**The volume per atom of crystals that contain cobalt and the search for a target value**

This section identifies which of 13 crystals that contain cobalt has a volume per atom of 8.7 Å³, within 0.1 Å³. We calculated candidates one by one with PBEsol in VASP 6.6.1. Below, the candidates are listed with their known mean atomic mass.

<table>
<tr><th>candidate</th><th>structure</th><th>mean atomic mass (u)</th></tr>
<tr><td>Co2IrMo</td><td>P4/mmm</td><td>102</td></tr>
<tr><td>Ti3Al4Co3Cu2</td><td>C222</td><td>46</td></tr>
<tr><td>Ti2TaAl3Co6</td><td>Pmm2</td><td>59</td></tr>
<tr><td>TiCo4W</td><td>F-43m</td><td>78</td></tr>
<tr><td>MnFeCo5Pd</td><td>P4/mmm</td><td>64</td></tr>
<tr><td>Co3Ni</td><td>P-6m2</td><td>59</td></tr>
<tr><td>TaAl3Co6Ni2</td><td>Pmm2</td><td>61</td></tr>
<tr><td>Ta2AlCo</td><td>Pmmm</td><td>112</td></tr>
<tr><td>CoNiPdPt</td><td>P2/m</td><td>105</td></tr>
<tr><td>Co4OsN4</td><td>P-43m</td><td>54</td></tr>
<tr><td>Ti2Co12P7</td><td>P-6</td><td>49</td></tr>
<tr><td>MnCoN</td><td>Pnma</td><td>43</td></tr>
<tr><td>Co2NiPd</td><td>Cmmm</td><td>71</td></tr>
</table>

Earlier results for crystals that contain cobalt show that those with a higher mean atomic mass mostly have a larger volume per atom. We used this to guide the choice. MnFeCo5Pd was calculated first. It gives 11.0 Å³. The value is too high. The next candidate, MnCoN, has a lower mean atomic mass of 43 u and gives 8.7 Å³. The result is within the tolerance, so the search ends with this crystal after two runs.